## Selecting by effective electron mass from a set of crystals that contain lead

Among 9 crystals that contain lead, one with an effective electron mass of 0.203 mₑ, within 0.020 mₑ, is to be found. Candidates are calculated one by one with LDA in FLEUR. These calculations start from structures that had already been relaxed with PBEsol.

Before the search, we gather the band gap of each candidate from earlier calculations into a table.

```
candidate                 band gap (eV)
MgPbSeS (R3m)                     0.658
Sr2TiPbO6 (P4/mmm)                0.350
PbCl2 (fluorite)                  3.116
LaNbPb2O6 (Fm-3m)                 1.536
MgPb2TeSe2 (P-3m1)                0.346
Cs2Pb2BrCl5 (Cmmm)                1.826
KPbF3 (cubic perovskite)          2.572
PbF2 (Pnma)                       4.151
CdPbTe2 (P-4m2)                   0.406
```

Earlier calculations on crystals that contain lead show that the effective electron mass mostly increases with the band gap. This rule, which we apply only to crystals that contain lead, guides the choice.

Starting with LaNbPb2O6, we find an effective electron mass of 0.280 mₑ. We are above the target, so we move to CdPbTe2, with a smaller band gap of 0.406 eV. Its result is 0.230 mₑ. Since the value is too high, we look for a smaller band gap. MgPb2TeSe2, at 0.346 eV, gives 0.202 mₑ. Since this crystal meets the target, the search is finished after three runs.